## Density of Ga2SiTe (P3m1) and the biaxial strain in the (0001) plane required for a given value

At what biaxial strain in the (0001) plane does the density of Ga2SiTe (P3m1) reach 4.73 g/cm³, within 0.01 g/cm³? Calculations with r2SCAN+rVV10 in VASP 6.6.1 are used to answer this. Runs can be performed only at -1, 0, +1 and +2 %.

The initial run is made at 0 % and gives 4.81 g/cm³.

The search has so far produced a value that is too high. Because stretching a crystal usually lowers its density, it proceeds to +2 %, where the result is 4.65 g/cm³.

The straight line through the two most recent results meets the target at about +1.0 %. The nearest possible setting is +1 %, and it gives 4.73 g/cm³.

This falls within the tolerance of the target, so the search ends.